At what strain along [0001] under uniaxial stress does the birefringence of GaAlN2 (P3m1) come to 0.0218 (within 0.0020)? To find out, we ran PBEsol calculations in VASP 6.6.1. The available settings are -2.4, -1.2, 0, +1.2 and +2.4 %, and no others can be run.

Our first run is at 0 %, with a result of 0.0381. That is too high, and from one run we cannot tell which way to go, so the second run is at +2.4 %. It gives 0.0620. The last two runs, joined by a straight line, point to about -1.6 %. So we take -1.2 %, the closest available setting, which gives 0.0287. From a straight line through the last two points, the target should be at roughly -1.9 %. At -2.4 %, the nearest setting, we get 0.0215. That lands within the tolerance, so we are done after four runs.